### Finding a target mean nearest-neighbour distance among crystals that contain hafnium

This section looks for a mean nearest-neighbour distance of 2.17 Å, within 0.01 Å, among 10 crystals that contain hafnium. We compute the mean nearest-neighbour distance of each candidate separately, with SevenNet-l3i5 in SevenNet 0.13.0.

The known mean atomic mass of the candidates is as follows.

```
candidate     structure  mean atomic mass (u)
HfTi4VN6           P3m1                 42.08
HfSiO4           P2_1/c                 45.10
ZrHfTi2O8          Pmmm                 41.12
Zr2HfTiS2O6          C2                 47.41
Hf2Ti2CN           Cmmm                 79.79
SrCaHf2O6        P4/mmm                 58.07
Ba3Hf3Al2As2      P-4m2                115.13
ZrHf2SnO8            Pm                 57.91
Ba2HfNbO6        P4/mmm                 64.21
HfIn3N4           Pm-3m                 72.37
```

The choice follows a trend seen in earlier results for crystals that contain hafnium. Those with a higher mean atomic mass mostly have a larger mean nearest-neighbour distance. ZrHfTi2O8 is calculated first. It gives 2.01 Å. Too low. The next candidate should have a higher mean atomic mass. ZrHf2SnO8, at 57.91 u, gives 2.07 Å. The last two results define a straight line. It meets the target at a mean atomic mass of about 85.89 u. Hf2Ti2CN, at 79.79 u, is nearest among those left. It yields 2.16 Å. The crystal matches the target within the tolerance. The search ends.